Calculations with MACE-MPA-0 in MACE are used to search 11 crystals of space group I-4 that contain selenium for one whose elastic constant C33 comes to 55.60 GPa, allowing a deviation of 1.00 GPa, with one candidate calculated at a time. The table below gives the formation energy of the candidates, taken from earlier calculations.

| candidate | formation energy (eV/atom) |
|---|---|
| BeCd4Se5 | -0.64 |
| ZnAlGaSe4 | -0.75 |
| MgAg2SiSe4 | -0.53 |
| AlCdCuHgSe4 | -0.53 |
| ZrHfSiGeSe8 | -0.65 |
| VBeAg2Se4 | -0.41 |
| LiAgB2Se4 | -0.31 |
| Zn4BeSe5 | -0.73 |
| CaCu2SnSe4 | -0.63 |
| GaCuBSe4 | -0.27 |
| BeAg2SnSe4 | -0.39 |

The choice of candidates is guided by earlier results for crystals of space group I-4 that contain selenium, in which the elastic constant C33 is mostly lower where the formation energy is higher.

The search opens with BeCd4Se5, for which the elastic constant C33 comes to 60.80 GPa. Since this is too high, a crystal with a higher formation energy is taken next: MgAg2SiSe4, with a formation energy of -0.53 eV/atom, which gives 55.42 GPa. The search therefore ends with this crystal, which matches the target of 55.60 GPa after two runs.